One candidate at a time, calculations with RPBE in VASP determine the density until one of 11 crystals of space group P6_3/mmc gives 20.3 g/cm³ within 0.7 g/cm³.

Below, the table shows the mean atomic mass of each candidate, available beforehand.

```
candidate  mean atomic mass (u)
Na                           23
B                            11
In                          115
Re2C                        128
Ir                          192
Au                          197
Zn                           65
Ba                          137
Pd                          106
Re                          186
SrMg2                        45
```

For crystals of space group P6_3/mmc, earlier results link a higher mean atomic mass to a higher density in most cases. The choice of the next candidate follows this trend.

A calculation for Ir, the first candidate, gives a density of 21.7 g/cm³. Since the value lies above the target, the search picks Re, whose mean atomic mass of 186 u is lower. It gives 20.5 g/cm³. This crystal meets the target of 20.3 g/cm³, so no further candidate follows.